# Which of the crystals of space group R-3m came closest to the wanted elastic constant C13

Which of 13 crystals of space group R-3m had an elastic constant C13 of 202 GPa, within 6 GPa? To find out, we calculated the elastic constant C13 of one candidate at a time, using SevenNet-l3i5 in SevenNet. The following table shows the volume per atom for each candidate, taken from earlier calculations.

```
candidate    volume per atom (Å³)
Zr4SiO10                   10.736
AlIn4N5                    12.123
Hf4TiN5                    11.321
Al3GaAg4O8                 11.682
AlCuSe2                    22.514
MgMn2Ni4Si                 12.148
GaCu2Ag4Si                 15.870
Cu2SeO                     12.871
Hf4VC5                     11.843
InCuF4                     12.879
In2Cu3Rh3                  15.286
Cs4NbTlBr12                41.156
MgGeO2                     11.519
```

Among crystals of space group R-3m, a larger volume per atom had mostly gone together with a lower elastic constant C13 in earlier results. This pattern helped us decide which candidate to try. The search started with GaCu2Ag4Si. The calculation gave 87 GPa. Too low. We moved to a crystal with a smaller volume per atom and chose Zr4SiO10, at 10.736 Å³. Its result was 201 GPa. Since this matched the target of 202 GPa closely enough, we had found the crystal we wanted.